Which of 9 crystals of four elements has a mean nearest-neighbour distance of 1.9472 Å, to within 0.0300 Å? The mean nearest-neighbour distance is obtained candidate by candidate from SCAN calculations in VASP.

The mean atomic mass of each candidate is already known and is listed below.

| candidate | mean atomic mass (u) |
|---|---|
| Mg2Sb3AsO12 (Cmm2) | 37.82 |
| Ta4NbCr3C4 (Pm) | 85.06 |
| TiPbBi2O6 (Pmm2) | 76.90 |
| CdHgTeSe (Pmm2) | 129.89 |
| Ca6SiBiN2 (Fm-3m) | 50.55 |
| ZrTiCN (R3m) | 41.28 |
| In6As3P2N (P3m1) | 82.47 |
| SrTiAl2O6 (I-42m) | 28.54 |
| Ta3NbAs3P (C2) | 111.44 |

Among crystals of four elements, a higher mean atomic mass has in earlier results mostly gone together with a larger mean nearest-neighbour distance, and the selection follows this relation.

The search begins with Ta3NbAs3P, whose mean nearest-neighbour distance comes out as 2.5600 Å.

This is too high, so a crystal with a lower mean atomic mass is taken next: ZrTiCN, whose mean atomic mass is 41.28 u. It gives 2.2102 Å.

As the result exceeds the target, the next candidate has a lower mean atomic mass. This is SrTiAl2O6, at 28.54 u, which gives 1.9547 Å.

This crystal thus meets the target of 1.9472 Å within the tolerance and ends the search after three runs.